### Finding a wanted elastic constant C44 among crystals of three elements

The task is to find which of 8 crystals of three elements has an elastic constant C44 of 50 GPa, within 8 GPa. The elastic constant C44 is calculated for one candidate at a time, with vdW-DF2 in VASP 6.6.1. Earlier calculations supply the mean nearest-neighbour distance. The table gives it for every candidate.

| candidate | mean nearest-neighbour distance (Å) |
|---|---|
| LiBS2 (I-42d) | 2.086 |
| Si7PbC8 (F-43m) | 1.938 |
| CSO (R3m) | 1.307 |
| MnCoF6 (R-3) | 1.891 |
| Si7GeC8 (F-43m) | 1.920 |
| SeCO (R3m) | 1.363 |
| Si7SnC8 (F-43m) | 1.932 |
| MnNiF6 (R-3) | 1.885 |

Earlier results cover crystals of three elements. In them, a higher elastic constant C44 usually accompanies a larger mean nearest-neighbour distance. That trend guides which candidate comes next.

First candidate: Si7PbC8. The calculation gives 180 GPa. The result is too high. Next comes SeCO, with a smaller mean nearest-neighbour distance of 1.363 Å. Its value is 2 GPa. The value falls short. A larger mean nearest-neighbour distance should help. MnNiF6 has 1.885 Å and gives 53 GPa. It matches the target of 50 GPa. The search stops after three runs.